The biaxial strain in the (001) plane at which Cs2NaAlCl6 (Fm-3m) reaches a given mean nearest-neighbour distance

For Cs2NaAlCl6 (Fm-3m), the mean nearest-neighbour distance should be 2.603 Å, within 0.002 Å. Which biaxial strain in the (001) plane gives this? PBEsol calculations in GPAW are used to find out. The available settings are -3, -2, -1 and 0 %, and no others.

Start at 0 %. The result is 2.632 Å. The result is too high. Recall that stretching a crystal usually moves its atoms apart. We therefore try −1 % and get 2.618 Å. A straight line through the last two runs reaches the target at about −2.1 %. The nearest available setting is −2 %. It gives 2.603 Å. This meets the target 2.603 Å. No further runs are needed.